## Screening crystals that contain niobium for a chosen maximum zone-centre phonon frequency without LO shift

Which of 13 crystals that contain niobium has a maximum zone-centre phonon frequency without LO shift of 883.4 cm⁻¹, within 20.0 cm⁻¹? I calculated the maximum zone-centre phonon frequency without LO shift with PBEsol in Quantum ESPRESSO, one candidate at a time.

The known mean atomic mass of the candidates is as follows.

```
candidate              mean atomic mass (u)
NbAlO4 (P2/c)                          30.6
K2SrNb2O7 (I4/mmm)                     38.6
NbW2 (I4/mmm)                         153.5
NbRuSb (half-Heusler)                 105.2
NbAlIr2 (P4/mmm)                      126.1
TiTaNb2 (Heusler)                     103.7
Ba2NbAlO6 (Fm-3m)                      49.1
NbN (WC type)                          53.5
YNbO4 (Cmmm)                           41.0
Li2NbSbO6 (P4/mmm)                     32.5
Ta2NbCN2 (P-6m2)                       82.5
KNbO3 (P4mm)                           36.0
Nb2C (CdI2 type)                       65.9
```

For crystals that contain niobium, earlier results indicate that a higher mean atomic mass mostly goes with a smaller value of maximum zone-centre phonon frequency without LO shift, and I chose the candidates with this in mind. The first candidate is YNbO4, and its maximum zone-centre phonon frequency without LO shift comes out as 785.0 cm⁻¹. Too low, so I looked for a lower mean atomic mass and took Li2NbSbO6 (32.5 u). The result is 890.1 cm⁻¹. This crystal is the one I was looking for.